The task is to tune the share of Ge replaced by Si for GeO2 (rutile) until its density is 4.97 g/cm³, give or take 0.10 g/cm³. Each run is a PET-OMAD-S calculation in UPET. Runs are possible only at 0, 25, 50, 75 and 100 %.

The search begins at 75 %, where the value is 4.78 g/cm³. The result lies below the target. To see which way to move, we run at 100 %. The value there is 4.23 g/cm³. The value moved away from the target. So we go the other way, to 50 %. This gives 5.28 g/cm³. Result: no setting works. 50 % and 75 % sit next to each other and bracket 4.97 g/cm³. Neither is close enough. The nearest is 75 % at 4.78 g/cm³. Interpolating linearly between them gives about 66 %.